One of 13 crystals of space group R32 that contain oxygen is wanted whose band gap is 1.75 eV within 0.30 eV. The band gap comes from GLLB-SC runs in GPAW 26.7.0, one crystal per run. Geometries come from an earlier relaxation with PBE. The mean atomic mass of each candidate, known beforehand, is listed below.

| candidate | mean atomic mass (u) |
|---|---|
| BaZrAl2O6 | 38 |
| Be2TlBO3F2 | 35 |
| KBe2BO3F2 | 17 |
| PbTiO3 | 61 |
| GeO2 | 35 |
| YAl2GaO6 | 31 |
| GaInO3 | 47 |
| ZrAl2PbO6 | 45 |
| SrSc2SnO6 | 39 |
| SnPbO3 | 75 |
| CO2 | 15 |
| ZnSnO3 | 46 |
| SrGeO3 | 42 |

Guide for the choice: in earlier results for crystals of space group R32 that contain oxygen, the band gap was mostly smaller where the mean atomic mass was higher. We start with Be2TlBO3F2 and obtain 7.93 eV. Since that is too high, PbTiO3, with a higher mean atomic mass of 61 u, is next. Result: 1.76 eV. It meets the target 1.75 eV, and the search ends with this crystal.